## Mean nearest-neighbour distance of ZnPbTe2 (I4/mcm) as a function of pressure

Using VASP with PBEsol, we search for the pressure that brings the mean nearest-neighbour distance of ZnPbTe2 (I4/mcm) to 2.820 Å within 0.002 Å. Calculations are available only at 0, 1, 2, 3 and 4 GPa.

The first run, at 0 GPa, gives 2.855 Å. The result so far is too high. Given that pressure usually brings the atoms closer together, 2 GPa is run next and yields 2.831 Å. The linear estimate is about 2.9 GPa. Its nearest available setting, 3 GPa, returns 2.820 Å. This is within tolerance, and the search ends.